For Mo2Te3Se (P3m1), the question is which strain along [0001] under uniaxial stress brings the density to 7.249 g/cm³, within 0.010 g/cm³. This is answered by calculations with rVV10 in the unnamed code. Runs are limited to -2, -1, 0, +1 and +2 %, and no intermediate settings are available.

Starting at -2 %, we obtain 7.300 g/cm³.

Physically, stretching a crystal usually lowers its density. As the value so far is too high, the next run was made with -1 %, which yields 7.242 g/cm³.

The result is within the tolerance of the target value, so no further runs are needed.

Between the runs, the value 7.249 g/cm³ itself would correspond to roughly -1.12 %.